Search among films with (010) faces for a given work function

Target: a work function of 4.828 eV, within 0.030 eV, among 9 films with (010) faces. Each candidate is calculated in turn with PBEsol in GPAW 26.7.0.

The candidates and their mean nearest-neighbour distance, taken from earlier calculations:

| candidate | crystal structure | film | mean nearest-neighbour distance (Å) |
|---|---|---|---|
| VW2Si6(010) | Immm | 7.8 Å | 2.52 |
| Zn2Al2Ga(010) | – | 14 Å, Ga at the surface | 2.78 |
| Pt2Te3Se(010) | Cm | 6.0 Å | 2.56 |
| PtGe2(010) | Pnnm | 15.5 Å | 2.48 |
| TiGe2(010) | Immm | 7.0 Å | 2.70 |
| TaNbAsP(010) | Imm2 | 6.8 Å | 2.50 |
| ZrGe2(010) | Cmcm | 22.3 Å | 2.69 |
| PdPtGe2(010) | Pmc2_1 | 6.1 Å | 2.45 |
| Ta2S5(010) | Pmmn | 15.0 Å | 2.27 |

The choice was guided by earlier results for films with (010) faces: where the mean nearest-neighbour distance is larger, the work function is mostly smaller.

1. VW2Si6(010) is calculated first. Its work function comes out as 4.391 eV.
2. Too low. Next comes Ta2S5(010), whose mean nearest-neighbour distance is smaller (2.27 Å). Result: 5.368 eV.
3. A straight line through the last two results puts the target at a mean nearest-neighbour distance of about 2.41 Å. Of those left, PdPtGe2(010) comes nearest (2.45 Å) and gives 4.893 eV.
4. A straight line through the last two points meets the target at a mean nearest-neighbour distance of about 2.47 Å. PtGe2(010) is taken as nearest, at 2.48 Å, and gives 4.629 eV.

The search ends without a match. From the results so far and the rule of the search, the wanted crystal should have a mean nearest-neighbour distance between 2.45 Å and 2.48 Å, but none of the untried candidates falls in that range. The closest result was that of PdPtGe2(010), at 4.893 eV.